Sought: the pressure that gives ScVGaAs (Pmn2_1) a change in volume per atom of -7.070 %, within 0.500 %. All runs were made with PET-MAD-S 1.6 in UPET 0.3.1. No settings other than 4, 8, 12 and 16 GPa were considered in the calculations.

A first run is made at 16 GPa. It gives -10.414 %. A value that was too low was obtained in the first run, which used one of the two extreme settings. The remaining candidates all lay on one side, and 8 GPa was taken next. The result was -5.952 %. Since the target falls between the results at 8 GPa and 16 GPa, the next run is made at 12 GPa, between the two. It yields -8.325 %. Between the neighbouring settings 8 GPa and 12 GPa the result passes through the target -7.070 %, but neither setting gives a value within the tolerance. A straight line through the two results meets the target at about 9.9 GPa. The closer setting is 8 GPa, with -5.952 %.

The runs are summarized in the following table in the order in which they were made.

```
pressure (GPa),change in volume (%)
16,-10.414
8,-5.952
12,-8.325
```